We look for a lattice parameter a of 3.14 Å, within 0.04 Å, among 10 crystals of space group P3m1. Each candidate is calculated in turn with PET-OMat-S+D3(BJ) in UPET 0.3.1.

For every candidate the mean atomic mass is known in advance. It is given in the table below.

```
candidate   mean atomic mass (u)
Si7SnC8                     25.7
ScGaN2                      35.7
GaInSe2                     85.6
Zn2SeS                      60.4
GaIn3Te2S2                  91.7
GeSnSe3S                    76.7
SiPbN2                      65.8
Be2PI                       44.0
Cd2HgS3                     86.9
Al2GaAs3                    58.1
```

Earlier results for crystals of space group P3m1 show that those with a higher mean atomic mass mostly have a larger lattice parameter a. This guides the choice of the next candidate. The first candidate is ScGaN2, with a lattice parameter a of 3.36 Å. Too high, so a lower mean atomic mass is wanted next. Si7SnC8, with 25.7 u, gives 3.13 Å. That matches the target 3.14 Å within the tolerance, and the search ends after two runs.